The question addressed here is which of 9 crystals of space group R3m has a density of states near the Fermi level of 0.179 states/eV per atom, within 0.020 states/eV per atom. The density of states near the Fermi level is calculated for one candidate at a time with PBE in VASP. Earlier calculations provide the volume per atom of each candidate, as listed in the following table.

```
candidate   volume per atom (Å³)
In4BAs2N3                  18.94
ZnCuO2                     12.06
HfNbCN                     11.56
InBAsN                     15.33
SnPbSbP                    33.74
HfNbSiC                    14.90
GeSn2Pb                    35.18
TiAlWC                     13.75
Ga3InSb2N2                 21.35
```

The choice of candidates rests on earlier findings for crystals of space group R3m, according to which their volumes per atom and densities of states near the Fermi level mostly vary in opposite directions.

The initial candidate, HfNbSiC, gives a value of 0.692 states/eV per atom. Since the value exceeds the target, the search turns to a crystal with a larger volume per atom, namely SnPbSbP (33.74 Å³). The result is 0.428 states/eV per atom. The value lies above the target. The next candidate is therefore GeSn2Pb, with a larger volume per atom of 35.18 Å³, and its calculation yields 0.171 states/eV per atom. This crystal is therefore the one sought, and the search concludes.